The task is to identify which of 15 crystals that contain oxygen reaches a band gap of 1.99 eV within 0.30 eV. Calculations with HSE06+D3(BJ) in VASP treat one candidate at a time. All calculations start from structures relaxed beforehand with PBEsol. The candidates and their known mean atomic mass are listed in the table below.

| candidate | mean atomic mass (u) |
|---|---|
| Si2GeSnO8 (Pmmm) | 31.3 |
| SiO2 (P3_121) | 20.0 |
| MgAl2O4 (spinel) | 20.3 |
| SiGeO4 (I4_1md) | 27.5 |
| La2TeSO (I-4m2) | 90.7 |
| CdAs2O6 (P-31m) | 39.8 |
| LaAgTeO (P3m1) | 97.6 |
| BaSrCu4O4 (I-4m2) | 54.3 |
| SiGeO4 (P2_1/c) | 27.5 |
| SiGeO4 (P6_3mc) | 27.5 |
| Ca4S3O (Pm-3m) | 34.1 |
| SiO2 (P6_222) | 20.0 |
| SiO2 (I4_1/amd) | 20.0 |
| AgO (P4_2/mmc) | 61.9 |
| Cu2O (Pn-3m) | 47.7 |

For crystals that contain oxygen, earlier results indicate that the mean atomic mass and the band gap mostly move in opposite directions: a higher mean atomic mass tends to accompany a smaller value of band gap. The choice of candidates follows this. The search starts with MgAl2O4, whose band gap comes out as 7.03 eV. Because the result is too high, AgO is calculated next. Its mean atomic mass of 61.9 u is higher, and it yields 0.00 eV. From a linear estimate, the target corresponds to a mean atomic mass of about 50.1 u. The search continues with Cu2O, whose mean atomic mass of 47.7 u is nearest, and obtains 2.10 eV. This crystal fulfils the condition, which concludes the search.